## Locating the biaxial strain in the (001) plane at which Al2O3 (Pna2_1) attains a target density

This search seeks the biaxial strain in the (001) plane for which Al2O3 (Pna2_1) has a density of 3.786 g/cm³, with a tolerance of 0.009 g/cm³. Each run is a PBEsol calculation performed in the unnamed plane-wave code. Calculations are available only at the following settings: -2, -1, 0, +1 and +2 %.

A first calculation is made at −2 % and returns 3.841 g/cm³. So far the value is too high. It is known that stretching a crystal usually lowers its density. The search therefore moves to −1 %, and the result is 3.792 g/cm³. With this result inside the tolerance, the search is complete after two runs.